The question is which biaxial strain in the (0001) plane gives Ni3Pd3Si2Ge (P-6) a density of 9.25 g/cm³, within a tolerance of 0.01 g/cm³. Each step is a calculation with PBEsol, carried out in SIESTA. Runs are available at -3, -2, -1 and 0 % and at no other settings.

The search begins at 0 %, where the result is 9.10 g/cm³. It is known that stretching a crystal usually lowers its density. Since the value found so far is too low, the search shifts accordingly to -1 %, where the result is 9.13 g/cm³. The direction was right and the distance too short. Going on to -2 % gives 9.19 g/cm³. A linear estimate from the last two runs points to roughly -3.0 %, so the next run uses the nearest available setting, -3 %, and yields 9.24 g/cm³. With that, the target of 9.25 g/cm³ is met within the tolerance, and four runs turned out to be enough.